**Matching a desired density among crystals that contain calcium**

This search aims to find which of 12 crystals that contain calcium reaches a density of 6.766 g/cm³, to within 0.100 g/cm³. The calculations use SevenNet-l3i5 in SevenNet, one crystal after another.

Each candidate comes with a known mean atomic mass, collected in the table below.

```
candidate           mean atomic mass (u)
SrCaMo2O8 (I-4)                       37
Ca2AgGe (P4/mmm)                      65
CaAgAs (P6_3/mmc)                     74
SrCaHf2O4F4 (Pm)                      52
Ca2TaAlO6 (I4/m)                      38
CaPd2As2 (I4/mmm)                     81
CaTi2SnO6 (Fm-3m)                     35
BaCaZrNbO6 (F-43m)                    46
CaPb2O5 (C2/c)                        67
CaNdTaZnO6 (F-43m)                    53
BaCaSn2O6 (Amm2)                      51
BaCaZr2O6 (P4/mmm)                    46
```

Among crystals that contain calcium, the mean atomic mass and the density tend to rise together in earlier results, so a higher mean atomic mass points to a higher density. This helps decide where to look. For BaCaSn2O6, the first crystal tried, the result is 5.982 g/cm³. The value lies below the target. A higher mean atomic mass is needed, and Ca2AgGe, with 65 u, gives 4.347 g/cm³. Contrary to the rule of thumb, Ca2AgGe lands further from the target, a reminder that the mean atomic mass does not tell the whole story. The search continues from here. Since the value is below the target, the search moves to a crystal with a higher mean atomic mass, namely CaPd2As2 (81 u), which gives 6.861 g/cm³. With that, the target of 6.766 g/cm³ is met within the tolerance, and the search has found its crystal after three runs.